To find which of 9 crystals of space group R3m had a band gap of 1.74 eV (tolerance 0.07 eV), I calculated the band gap candidate by candidate using VASP 6.6.1 with BLYP. All structures had been relaxed with r2SCAN first, and the calculations here were done on those.

Here is the mean atomic mass for each candidate, which was known beforehand.

| candidate | mean atomic mass (u) |
|---|---|
| Ga7Sb3As4 | 82 |
| MgZnO2 | 30 |
| AlGaIn2Sb4 | 102 |
| AlGaIn2P4 | 56 |
| AlGaIn2N4 | 48 |
| CoNiPtSi3 | 66 |
| Al7Sb3As4 | 61 |
| KNaNb2O6 | 34 |
| In7Sb3As4 | 105 |

I relied on a trend seen in earlier results for crystals of space group R3m: a higher mean atomic mass mostly came with a smaller band gap.

1. I started with Al7Sb3As4, which gave 0.57 eV.
2. The result was below the target, so the next candidate needed a lower mean atomic mass. I chose MgZnO2 (30 u), which gave 1.70 eV.

Since that was close enough to 1.74 eV, this crystal was the one sought.